Among 12 crystals of three elements, I looked for one with a maximum zone-centre phonon frequency without LO shift of 503 cm⁻¹ within 20 cm⁻¹, calculating the maximum zone-centre phonon frequency without LO shift with PET-OMat-S in UPET for one candidate at a time.

For all candidates the mean atomic mass is available beforehand. I list it in the following table.

| candidate | mean atomic mass (u) |
|---|---|
| ZnCdF4 (I4_1/a) | 42.3 |
| Mn2Ni3Ir3 (P4mm) | 107.8 |
| Ta2WC3 (P-3m1) | 97.0 |
| TaNb3C4 (Cmmm) | 63.5 |
| KSnH3 (cubic perovskite) | 32.2 |
| FeCo2Cu (P4/mmm) | 59.3 |
| Fe2Co3Au3 (P4mm) | 109.9 |
| Fe2Ni9Pt (P-3m1) | 69.6 |
| Mg3ZnO4 (Cmmm) | 25.3 |
| InCuTe2 (R-3m) | 108.4 |
| Cu7SiGe (P3m1) | 60.6 |
| Ga4InBi5 (R3m) | 143.9 |

The choice of candidates was guided by earlier results for crystals of three elements, in which a higher mean atomic mass was mostly accompanied by a lower maximum zone-centre phonon frequency without LO shift.

My first calculation was for Ga4InBi5, giving 170 cm⁻¹.

Since the result is below the target, the next candidate was Fe2Ni9Pt, with a lower mean atomic mass of 69.6 u. This gave 283 cm⁻¹.

The value falls short of the target. I therefore chose a candidate with a lower mean atomic mass, namely Mg3ZnO4 (25.3 u), and obtained 546 cm⁻¹.

Drawing a straight line through the two most recent points, I expect the target at a mean atomic mass of roughly 32.5 u. I therefore calculated KSnH3, whose mean atomic mass of 32.2 u is the closest left, and obtained 530 cm⁻¹.

Since the result is above the target, the next candidate was ZnCdF4, with a higher mean atomic mass of 42.3 u. This gave 454 cm⁻¹.

After five runs, the search ends without a match. The results so far, together with the rule that guided the search, place the wanted crystal at a mean atomic mass between 32.2 u and 42.3 u, yet none of the untried candidates falls in that interval. The closest value I obtained was 530 cm⁻¹, for KSnH3.